# Finding a set band gap among crystals that contain aluminium

The question is which of 9 crystals that contain aluminium reaches a band gap of 1.7 eV, within 0.1 eV. Each candidate is calculated in turn, with PBEsol in VASP 6.6.1. These calculations start from structures relaxed with another method, PBE. The mean atomic mass is already known for each candidate:

| candidate | structure | mean atomic mass (u) |
|---|---|---|
| Al2Ga2SbAs3 | R3m | 67 |
| AlCo8W3 | R3m | 87 |
| Y2Sc3AlIn2N8 | Pmm2 | 43 |
| BeAl2O4 | P2_1/m | 18 |
| AlBiO3 | R3m | 57 |
| YAlN2 | R3m | 36 |
| GaAlAs2 | P-4m2 | 62 |
| ScHf3Al12 | P4mm | 57 |
| MnAl9HgMo | P-6m2 | 50 |

Earlier results for crystals that contain aluminium show a trend. Those with a higher mean atomic mass mostly have a smaller band gap. This guides the choice of candidates.

The search starts with BeAl2O4. Result: 4.2 eV. Too high. So the next candidate has a higher mean atomic mass. This is MnAl9HgMo, at 50 u. Result: 0.0 eV. A straight line through the last two results puts the target at a mean atomic mass of about 37 u. Of the candidates left, YAlN2 comes nearest with 36 u, and it gives 1.7 eV. YAlN2 gives 1.7 eV. This meets the target of 1.7 eV, after three runs.